To find the share of Ga replaced by In at which GaAl3N4 (P3m1) has a density of 4.48 g/cm³ (within 0.02 g/cm³), I ran PET-MAD-S 1.6 calculations in UPET. The set of possible settings is fixed: 0, 33.3, 66.7 and 100 %.

Starting at 66.7 %, the result is 4.34 g/cm³. The result lies below the target, so a second point is needed to find the direction. At 33.3 % the value is 4.19 g/cm³. A linear estimate from the last two points puts the target near 98 %. The closest setting that can be run is 100 %, and it gives 4.49 g/cm³. With this result inside the tolerance, the search is complete after three runs.